**A target formation energy among crystals of space group R32**

We have 13 crystals of space group R32 and want the one whose formation energy is −1.122 eV/atom, within 0.100 eV/atom. Each candidate gets its own PBEsol calculation in Quantum ESPRESSO, one after another. From earlier calculations we already know the mean nearest-neighbour distance of each candidate, which is listed here:

| candidate | mean nearest-neighbour distance (Å) |
|---|---|
| Ta2VN3 | 2.1544 |
| NaLiTa2O6 | 2.0205 |
| Ca6Ti2ZnCoO12 | 2.0642 |
| Y2TiSnO6 | 2.0278 |
| KBe2BO3F2 | 1.5934 |
| Ta2WN3 | 2.2007 |
| RbLiTa2O6 | 2.1063 |
| ZrCdO3 | 2.1194 |
| KLiTa2O6 | 2.0715 |
| W5Mo3 | 2.5841 |
| CuP2HO6 | 1.7001 |
| Ti3Al2W3 | 2.5535 |
| LiTa2CuO6 | 1.9682 |

So, going by earlier results for crystals of space group R32, a larger mean nearest-neighbour distance mostly means a higher formation energy, and that is how the candidate is chosen.

We start with Y2TiSnO6, and its formation energy comes out as −2.715 eV/atom.

Since that is too low, W5Mo3, with a larger mean nearest-neighbour distance of 2.5841 Å, is next. Result: 0.086 eV/atom.

We're above the target, so we pick Ta2WN3, whose mean nearest-neighbour distance of 2.2007 Å is smaller. That gives −1.022 eV/atom.

This is the one we wanted, and the search ends after three runs.